Our question concerns BAs (zinc blende): for which pressure is its volume per atom equal to 13.1 Å³, within a tolerance of 0.1 Å³? We answer it by calculation, using tblite 0.8.0 with GFN1-xTB. It should be kept in mind that runs are possible at 0, 4, 8, 12 and 16 GPa and at no other settings.

Our starting point is 4 GPa, which gives 12.7 Å³. The value so far is too low. We know that pressure lowers the volume per atom, so the next setting to try is 0 GPa. It gives 13.1 Å³. With this result the target is met within the tolerance. In total the search required two runs.